Target volume per atom among crystals of space group P2/c

Which of 11 crystals of space group P2/c has a volume per atom of 18.958 Å³, to within 0.300 Å³? Calculations with r2SCAN+rVV10 in the unnamed plane-wave code, one candidate at a time, answer this.

For every candidate, the mean atomic mass is known in advance and is listed below.

```
candidate	mean atomic mass (u)
LaTaO4	64
NbNiO4	36
HfCl4	64
SnSiO3	39
MnWO4	50
TaGaO4	52
TaInO4	60
YTaO4	56
NiWSe4	93
MgWO4	45
ZnMoO4	38
```

In earlier work on crystals of space group P2/c, the volume per atom has generally been larger where the mean atomic mass is higher, so we pick candidates with that in mind.

A first calculation, for TaGaO4, yields a volume per atom of 10.519 Å³.

Since the value is too low, a crystal with a higher mean atomic mass comes next. That is NiWSe4, at 93 u, and it yields 18.940 Å³.

The result meets the target of 18.958 Å³, so this is the crystal we wanted.